To find the number of layers at which GaInS2 (P6_3mc) has a band gap of 0.934 eV (within 0.060 eV), I ran a series of LDA calculations in GPAW 26.7.0. These values refer to structures relaxed beforehand with r2SCAN+D3(BJ). Runs are possible at 1, 2, 3 and 4 layers and at no other settings.

At 4 layers, the calculation gives 0.623 eV.

An extreme setting was used first, and the value it produced is too low. The remaining options are all on one side, so the next run is at 3 layers, with the result 0.931 eV.

This meets the target within the tolerance. The search is complete after two runs.